Pressure required for a target mean nearest-neighbour distance in MgSn5O6 (P4mm)

The question considered is which pressure brings the mean nearest-neighbour distance of MgSn5O6 (P4mm) to 2.131 Å, with a tolerance of 0.001 Å. It is answered by PET-MAD-S 1.6+D3(BJ) calculations in UPET. Results exist for the settings 0, 3, 4.5 and 6 GPa only. Intermediate settings were not computed.

The run at 3 GPa, the first of the series, gives 2.136 Å.

As pressure usually brings the atoms closer together, and the value obtained so far was too high, the search continued with 6 GPa. The result was 2.126 Å.

On a straight line through the last two results, the target lies at approximately 4.5 GPa. At 4.5 GPa, the closest available setting, the value is 2.131 Å.

With this result the target of 2.131 Å is met within the tolerance, and the search ends.